## Search over share of Se replaced by S for a target volume per atom in MgSe (zinc blende)

Calculations with HSE06 in VASP 6.6.1 serve to locate the share of Se replaced by S at which MgSe (zinc blende) reaches a volume per atom of 26.372 Å³, within 0.200 Å³. Only the settings 0, 25, 50 and 100 % were available for the runs.

With the setting at 50 %, the first result is 24.364 Å³.

The result lies below the target. To find out which way to move, the next run is made at 0 %, which gives 26.255 Å³.

That result lies close enough to 26.372 Å³, so no further run is needed.